Searching crystals that contain gallium for a target effective electron mass

The question is which of 16 crystals that contain gallium has an effective electron mass of 0.30 mₑ within 0.02 mₑ. To answer it, we calculate the effective electron mass with GLLB-SC in GPAW, taking the candidates one by one. The geometries entering these calculations come from a prior relaxation with r2SCAN. Before starting, we list the minimum direct gap of each candidate, which is known from earlier calculations.

```
candidate   structure  minimum direct gap (eV)
GaAlP2            R3m                      3.0
AlGa2In3P6         Pm                      2.1
GaInCdSe4         I-4                      2.2
Ga4GeO8          C2/m                      4.6
Al2GaN3        I4/mmm                      5.0
GaBN2            P3m1                      4.5
Ga2AsP             Cm                      1.9
Ga7BN8             Pm                      3.6
GaInSeS        Pmn2_1                      2.6
SrGa2Te4         Cccm                      1.2
ZnGa2S4           I-4                      4.0
Ga5InN6            Cm                      2.3
Al2GaInO6          R3                      5.9
Ga2GeS          I-42d                      1.4
Ga4As3F3           Cm                      1.6
Ga2HgSe4          I-4                      1.8
```

Within crystals that contain gallium, earlier results show that a larger effective electron mass is mostly found together with a larger minimum direct gap, and we let this guide the choice. For the first candidate, SrGa2Te4, the effective electron mass comes to 0.25 mₑ. To raise the result, a candidate with a larger minimum direct gap is selected: Ga4As3F3 (1.6 eV), giving 0.10 mₑ. Contrary to the rule of thumb, Ga4As3F3 took us further from the target, which shows that the minimum direct gap does not decide everything. The search goes on. Since the value is too low, the search turns to a larger minimum direct gap, choosing Ga7BN8 (3.6 eV). It gives 0.23 mₑ. A straight line through the last two results puts the target at a minimum direct gap of about 4.7 eV. Of the crystals left, Ga4GeO8 comes nearest, with 4.6 eV, and it gives 0.31 mₑ. This crystal thus meets the target of 0.30 mₑ within the tolerance, and the search is complete after four runs.